At which strain along [111] under uniaxial stress does the mean nearest-neighbour distance of SiGe (zinc blende) come to 2.370 Å, within 0.002 Å? Calculations with PBEsol, performed in VASP, are used to answer this. Only the following settings can be evaluated: -2, -1, 0, +1 and +2 %.

An initial run is made at +2 % and gives 2.403 Å. With the result too high, the next setting is chosen on the side indicated by physics: stretching a crystal usually moves its atoms apart. The run at 0 % returns 2.398 Å.

As the last step was in the right direction but too small, the setting is advanced to −2 %. The result is 2.371 Å. This is within the tolerance of the target, and the search ends.